**Crystals of space group Cmcm that contain fluorine screened for a target density**

The question addressed here is which of 11 crystals of space group Cmcm that contain fluorine reaches a density of 4.00 g/cm³, with a tolerance of 0.10 g/cm³. It is answered by calculating the density with PET-MAD-S 1.6 in UPET, candidate by candidate.

The following table lists the candidates together with their mean atomic mass, which is already known.

```
candidate,mean atomic mass (u)
NaGaF4,28
Sn2IF3,70
BaAsF,77
NaBF4,18
MgZnHF3,25
LiMgF3,18
NaIO2F2,37
NaAlF4,21
NaMgF3,21
CaLiF3,21
Cd2SnF6,51
```

Previous results for crystals of space group Cmcm that contain fluorine suggest that the density is mostly higher when the mean atomic mass is higher, and the candidates are chosen accordingly. For the first candidate, NaMgF3, the calculation yields 3.19 g/cm³. With the value too low, NaIO2F2 is chosen next for its higher mean atomic mass of 37 u. The calculation returns 3.93 g/cm³. This crystal therefore meets the target of 4.00 g/cm³ within the tolerance and is the one sought.